Task: find the strain along [100] under uniaxial stress at which AlGa2In3P6 (Cm) has a minimum direct gap of 0.82 eV, give or take 0.01 eV. Each run uses PBEsol+D3(BJ) in GPAW with local orbitals. The geometries come from an earlier relaxation with r2SCAN. Runs are only possible at -1, 0, +1 and +2 %.

To begin, we take 0 %. This yields 0.95 eV.

That is too high. A second point is needed to see the trend. At +2 % the value is 0.82 eV.

This meets the target of 0.82 eV. We stop here.